At which strain along [0001] under uniaxial stress does the minimum direct gap of Si2Ge (P3m1) come to 1.567 eV, within 0.009 eV? Calculations with r2SCAN in the unnamed plane-wave code answer the question. For this question, the data set offers runs at -1, 0, +1 and +2 % and nowhere else.

At 0 %, the first calculation yields 1.539 eV. Too low, but one run leaves the direction unknown. We therefore run at -1 %, which yields 1.423 eV. The value moves away from the target. We switch direction and run at +2 %, which yields 1.597 eV. With the target between the values at 0 % and +2 %, we try +1 % next. It gives 1.583 eV. The search ends without a match. The target of 1.567 eV lies between the results for the neighbouring settings 0 % and +1 %, yet both miss the tolerance. Of the two, +1 % comes closest with 1.583 eV. Linear interpolation puts the target at roughly +0.6 %.